The question here is which of 12 crystals that contain indium has an elastic constant C33 of 153.41 GPa, within 8.00 GPa. The elastic constant C33 is calculated for one candidate at a time with PBEsol in the unnamed code.

The table below lists the formation energy of each candidate, taken from earlier calculations.

| candidate | structure | formation energy (eV/atom) |
|---|---|---|
| GaInO3 | R3 | -1.6813 |
| YGa2InN4 | P3m1 | -0.5468 |
| GaInSb2 | R-3m | 0.0221 |
| In2Cu2SnSb | P-4m2 | 0.0043 |
| ZnIn2Ni | P-3m1 | -0.0652 |
| Al2GaInO6 | P-6m2 | -2.0747 |
| Zr3AlIn2 | P4/mmm | -0.4165 |
| InCuAg2 | I4/mmm | 0.0083 |
| InAuTe2 | R3m | -0.1450 |
| In4SbAs2P | R3m | -0.1380 |
| V2In | I4/mmm | 0.0151 |
| ScAl2InN4 | I-4 | -1.1128 |

Earlier results for crystals that contain indium show that those with a higher formation energy mostly have a lower elastic constant C33. This guides the choice among the candidates.

1. With InCuAg2 as the first candidate, the result is 130.72 GPa.
2. With the value too low, InAuTe2 follows, having a lower formation energy of -0.1450 eV/atom. It gives 69.25 GPa.
3. The result for InAuTe2 moved away from the target, against the rule of thumb, so formation energy is not all that counts. The search continues. To bring the value up, the next candidate is ScAl2InN4, whose formation energy is lower at -1.1128 eV/atom. The result is 202.31 GPa.
4. From a straight line through the last two points, a formation energy of about -0.7571 eV/atom should meet the target. The nearest candidate left is YGa2InN4, at -0.5468 eV/atom, giving 263.30 GPa.
5. With YGa2InN4, the result departs from the target rather than approaching it, so formation energy does not account for everything. The search proceeds. Since the value is too high, a crystal with a higher formation energy is chosen next. This is Zr3AlIn2, with -0.4165 eV/atom, and it gives 158.78 GPa.

Here the tolerance is met, and this crystal is the one that was looked for.